A screen of crystals that contain copper for a chosen density

This search looks among 15 crystals that contain copper for one whose density equals 2.7 g/cm³, within 0.2 g/cm³. Candidates are calculated one after the other with PET-MAD-S 1.6 in UPET.

Each candidate's mean atomic mass is already known. The table below lists these values.

| candidate | mean atomic mass (u) |
|---|---|
| Cu2AgSn (R3m) | 88.4 |
| InCu (P4/mmm) | 89.2 |
| CuPd2Sb (P-6m2) | 99.5 |
| AlCuSn2P4 (I-4) | 56.5 |
| Sc4Cu4Se7S (Imm2) | 63.7 |
| NiCu8Sb3 (I-4m2) | 77.7 |
| CoCuSn2 (P-6m2) | 90.0 |
| CuGePF (P4/mmm) | 46.5 |
| MgTiCu2O4 (C2/m) | 32.9 |
| LaCuSO (P4/nmm) | 62.6 |
| TiCu2W (P4mm) | 89.7 |
| InCu2Pd2SnBi2 (P3m1) | 123.9 |
| LiCuIBr (P3m1) | 69.3 |
| LiAl2Cu (P-3m1) | 31.1 |
| CuAgPdGe (F-43m) | 87.6 |

For crystals that contain copper, earlier results indicate that the density is mostly higher where the mean atomic mass is higher. The search uses this to decide which candidate to try.

Starting with LaCuSO, the calculated density is 6.2 g/cm³. Since the value is too high, a candidate with a lower mean atomic mass is chosen next. This is LiAl2Cu, whose mean atomic mass is 31.1 u, and its result is 2.8 g/cm³. This value matches 2.7 g/cm³ within the tolerance, so this crystal is the one that was looked for.